On the strain along [100] under uniaxial stress required for a chosen density in TiVGe4 (F222)

At which strain along [100] under uniaxial stress does the density of TiVGe4 (F222) come to 6.886 g/cm³, within 0.007 g/cm³? This question is addressed by PBE calculations performed with CP2K. The settings considered here are limited to -1.6, -0.8, 0, +0.8 and +1.6 %.

At 0 %, the first run returns 6.865 g/cm³. The result to date is too low. It is established that stretching a crystal usually lowers its density, so the search continues with -1.6 %, for which a value of 6.935 g/cm³ is obtained. A straight line through the last two runs reaches the target at approximately -0.48 %. The nearest available setting, -0.8 %, gives 6.900 g/cm³. The target of 6.886 g/cm³ lies between the results for the adjacent settings -0.8 % and 0 %, yet neither falls within the tolerance. The closer of the two is -0.8 %, at 6.900 g/cm³, and linear interpolation places the target at approximately -0.48 %.